Among 13 crystals of space group Cm, we want one whose longitudinal speed of sound is 3.06 km/s, within 0.05 km/s. The longitudinal speed of sound comes from Stillinger-Weber calculations in LAMMPS, one crystal at a time. Each candidate has a known mean atomic mass. You find it in the following table.

```
candidate,mean atomic mass (u)
Cd3HgTeSe2S,107
Cd4TeSeS2,90
ZnCd3HgS5,76
ZnCd3Hg4Te8,139
Zn3HgTe2SeS,95
ZnCd3HgSe5,100
Zn5CdTe3Se3,88
ZnCd4Te2Se2S,96
ZnCd2HgSe4,101
Hg4TeS3,128
ZnCd3HgTe5,124
Cd5HgTe3Se3,115
Zn3Cd5Te2Se2S4,81
```

For crystals of space group Cm, earlier results show that a higher mean atomic mass mostly goes with a lower longitudinal speed of sound. We use this to pick the next candidate.

The first candidate is ZnCd2HgSe4. The calculation gives 3.85 km/s. Too high. We move to a higher mean atomic mass and choose Hg4TeS3, whose mean atomic mass is 128 u. The result is 3.33 km/s. This is too high. So we pick a crystal with a higher mean atomic mass: ZnCd3Hg4Te8, with 139 u. It gives 3.09 km/s. This value is close enough to 3.06 km/s. We have found our crystal.